The question here is which of 9 crystals of space group Immm has a band gap of 0.4 eV to within 0.1 eV. We calculate the band gap candidate by candidate with HSE06, using VASP 6.6.1.

Each candidate's mean nearest-neighbour distance is already available from earlier calculations, and we list these values here.

| candidate | mean nearest-neighbour distance (Å) |
|---|---|
| TiSn3O8 | 1.998 |
| CaS2 | 2.369 |
| HfPb3O8 | 2.106 |
| MgSn2S3 | 2.709 |
| AlO | 1.887 |
| SrS2 | 2.416 |
| MgCd2S3 | 2.660 |
| BaS2 | 2.460 |
| Hf3PbO8 | 2.083 |

We are guided by earlier results for crystals of space group Immm, in which a larger mean nearest-neighbour distance mostly came with a smaller band gap.

The search starts with AlO, which gives 3.0 eV. Since the value is too high, the next candidate should have a larger mean nearest-neighbour distance. We chose MgCd2S3, with 2.660 Å, and found 1.6 eV. Being above the target, this calls for a candidate with a larger mean nearest-neighbour distance. MgSn2S3, at 2.709 Å, gives 0.4 eV. This meets the target of 0.4 eV within the tolerance, so the search ends with this crystal.